Exercise: tuning the volume per atom of ScAlGa2N4 (R3m) through the biaxial strain in the (0001) plane

We want the biaxial strain in the (0001) plane at which ScAlGa2N4 (R3m) has a volume per atom of 10.03 Å³. A deviation of up to 0.02 Å³ is acceptable. The calculations use PBE in VASP 6.6.1. Runs are possible only at the settings -0.8, 0, +0.8 and +1.6 %.

Start with a run at 0 %. This gives 9.89 Å³. Physics helps here: stretching a crystal usually gives it more volume. The current value is too low. So we move to +1.6 %. Its result is 10.15 Å³.

A linear estimate from the last two runs gives about +0.86 %. The nearest setting we can use is +0.8 %. There the value is 10.02 Å³. That is close enough to 10.03 Å³. No further run is needed.

Here are all the runs in a single table. The rows follow the sequence of the work.

```
strain (%)	volume per atom (Å³)
0	9.89
1.6	10.15
0.8	10.02
```